**A target formation energy among crystals that contain cobalt**

This section searches 13 crystals that contain cobalt for one with a formation energy of -1.001 eV/atom, to within 0.040 eV/atom. Candidates are calculated one at a time with r2SCAN in VASP.

For each candidate, the mean nearest-neighbour distance is already known from earlier calculations. These values are listed below.

| candidate | structure | mean nearest-neighbour distance (Å) |
|---|---|---|
| Ti3Co3Si2Ge | P-6 | 2.4036 |
| Co4Se7S | R3 | 2.3651 |
| Co2NiPt | Pmmm | 2.4476 |
| CoPtSi4 | R-3m | 2.3219 |
| Co3PtSi8 | Cmmm | 2.3039 |
| RbCoF3 | P4/mmm | 2.2133 |
| CoCu2 | fluorite | 2.3923 |
| Al2CoAg | P4/mmm | 2.5450 |
| CaCo2As2 | I4/mmm | 2.4778 |
| CdCoO2 | P4/mmm | 2.2324 |
| HfCoPdSi2 | Cmme | 2.3910 |
| AlFeCo2 | Heusler | 2.4490 |
| HfCoNiSi2 | C2/m | 2.3526 |

Among crystals that contain cobalt, earlier results show that those with a larger mean nearest-neighbour distance mostly also have a higher formation energy. This trend guided the choice of candidates. The first candidate is Al2CoAg, and its formation energy comes out as -0.312 eV/atom. This is too high, so a crystal with a smaller mean nearest-neighbour distance is tried next: AlFeCo2, whose mean nearest-neighbour distance is 2.4490 Å. It gives -0.419 eV/atom. As this is above the target, the next candidate is Co4Se7S, whose mean nearest-neighbour distance of 2.3651 Å is smaller. Its calculation yields -0.270 eV/atom. With Co4Se7S, the result moved in the direction opposite to the one suggested by the mean nearest-neighbour distance. The rule of thumb is thus only approximate, and the search proceeds. Since the result lies above the target, the next candidate should have a smaller mean nearest-neighbour distance. This is CdCoO2, with 2.2324 Å, and its calculation gives -0.985 eV/atom. The search is complete with CdCoO2, which reaches -0.985 eV/atom and so meets the target of -1.001 eV/atom after four runs.